## Which of the crystals with the zinc-blende structure has the wanted width of the top valence band

Calculations in the unnamed plane-wave code with r2SCAN give the width of the top valence band of one candidate at a time. The search covers 12 crystals with the zinc-blende structure. The target is 3.4 eV, within 0.1 eV. Earlier calculations give the shortest interatomic distance of each candidate. The table lists them.

| candidate | shortest distance (Å) |
|---|---|
| AlSb | 2.67 |
| BeS | 2.11 |
| CuI | 2.61 |
| ZnS | 2.33 |
| AlP | 2.37 |
| InP | 2.56 |
| CaO | 2.26 |
| GaN | 1.95 |
| InAs | 2.65 |
| BiB | 2.38 |
| SiC | 1.89 |
| YP | 2.72 |

The choice is guided by earlier results. In crystals with the zinc-blende structure, a larger shortest interatomic distance mostly comes with a smaller width of the top valence band.

First up: ZnS, with a width of the top valence band of 2.8 eV.

Below target, so the search turns to a smaller shortest interatomic distance. CaO has 2.26 Å and gives 0.6 eV.

For CaO, the value went the wrong way. So shortest interatomic distance alone does not decide the result. We continue. To bring the value up, I chose SiC, with a smaller shortest interatomic distance of 1.89 Å, and it gave 4.8 eV.

Draw a straight line through the last two results. It reaches the target near a shortest interatomic distance of 2.01 Å. The closest remaining candidate is GaN (1.95 Å), which gives 3.7 eV.

That is too high. So a crystal with a larger shortest interatomic distance comes next: BeS, whose shortest interatomic distance is 2.11 Å. It gives 3.4 eV.

The result matches 3.4 eV within the tolerance. The search among the crystals stops here.